## Finding the thickness of a hydrogen-capped film with (11-20) faces that gives SiGe (wurtzite) a chosen electron affinity

For SiGe (wurtzite), the task is to find the thickness of a hydrogen-capped film with (11-20) faces at which the electron affinity equals 3.34 eV to within 0.02 eV. The runs below are PBE calculations done in CP2K. The set of allowed settings is limited to 5.9, 7.9, 9.9 and 11.9 Å.

At 7.9 Å, the first run gives a value of 3.08 eV. The result lies too low. One point alone does not show the trend, so we add a run at 11.9 Å, which yields 3.33 eV. This meets the tolerance, and the search finishes.